For GaCuSe2 (I-42d), a minimum direct gap of 0.524 eV is wanted, with a tolerance of 0.006 eV. The biaxial strain in the (110) plane is changed from run to run, and the minimum direct gap is calculated each time with r2SCAN in the unnamed code. Runs are restricted to a fixed set of settings, namely 0, +0.75, +1.5 and +2.25 %.

First, the calculation is run at +1.5 %, giving 0.487 eV. The result is too low, but with only one run it is not known which way the setting should be changed. A second run is therefore made at 0 %, and 0.566 eV is obtained. From the last two runs, a straight line gives about +0.80 % for the target. The closest available setting, +0.75 %, is chosen, and 0.526 eV is found. This is within the tolerance, so the search is complete.